Target band gap in crystals of space group C2/c

Goal: find one of 12 crystals of space group C2/c with a band gap of 5.671 eV, within 0.200 eV. Candidates are calculated one by one with r2SCAN+rVV10 in VASP. Each candidate's mean atomic mass is already known. It is listed below.

```
candidate  mean atomic mass (u)
Pb3TeSe2                  151.2
FeO4                       24.0
RuO4                       33.0
NaMgBO3                    17.7
GeH4                       15.3
Hg2WO4                     92.7
ZnMoO4                     37.6
Hg2MoO4                    80.2
CrHg2O4                    73.9
Sn3TeSe2                  106.9
OsO4                       50.8
LiMgBO3                    15.0
```

The search relies on a rule for crystals of space group C2/c. From earlier results, those with a higher mean atomic mass mostly show a smaller band gap.

First we calculate CrHg2O4. The band gap is 0.808 eV. This is too low. So a crystal with a lower mean atomic mass is next: LiMgBO3, with 15.0 u. It gives 5.537 eV. The search is complete. This is the crystal it was looking for.